# Crystals that contain tin screened by effective electron mass

Target: an effective electron mass of 0.518 mₑ within 0.020 mₑ. Candidates: 9 crystals that contain tin. Calculations: mBJ, VASP, one at a time. Structural relaxation was done separately, with PBE.

Earlier calculations give the following values of minimum direct gap for the candidates.

| candidate | minimum direct gap (eV) |
|---|---|
| Si2GeSn3O12 (P1) | 4.5 |
| ScTaSn2O6 (P4/mmm) | 2.5 |
| NaLaSn2O6 (I-42m) | 3.3 |
| Si3SnO8 (P-4) | 6.1 |
| HfSnO4 (P2/c) | 4.8 |
| HfCd2SnO6 (R3) | 3.3 |
| HfSi2SnO8 (I-4m2) | 4.2 |
| TiSnPb2O6 (P4mm) | 3.4 |
| Li2WSnO6 (R3) | 3.9 |

Among crystals that contain tin, a larger minimum direct gap has mostly gone with a larger effective electron mass in earlier results. The choice of candidate follows this trend.

1. Starting with NaLaSn2O6, the effective electron mass comes out as 0.378 mₑ.
2. Below the target, so the choice moves to a larger minimum direct gap. Li2WSnO6 (3.9 eV) gives 0.858 mₑ.
3. Estimate (straight line, last two results): minimum direct gap of 3.5 eV. Remaining candidate closest to it: TiSnPb2O6, 3.4 eV. Result: 0.520 mₑ.

This meets the target of 0.518 mₑ, so the search ends with this crystal.